## The biaxial strain in the (001) plane at which Al3Rh2Ir (C2/m) reaches a desired density

To find where the density of Al3Rh2Ir (C2/m) comes to 10.186 g/cm³, within 0.020 g/cm³, we vary the biaxial strain in the (001) plane and calculate each setting with PBEsol in VASP. Each candidate setting must come from this list: -3.6, -2.4, -1.2 and 0 %.

At 0 %, the calculation returns 10.031 g/cm³.

The current value is too low. It is known that stretching a crystal usually lowers its density, so the search shifts to −2.4 % and finds 10.346 g/cm³.

Drawing a straight line through the two latest points puts the target near −1.2 %. At −1.2 %, the nearest setting we can use, the value is 10.185 g/cm³.

This one is within the tolerance, and the search finishes.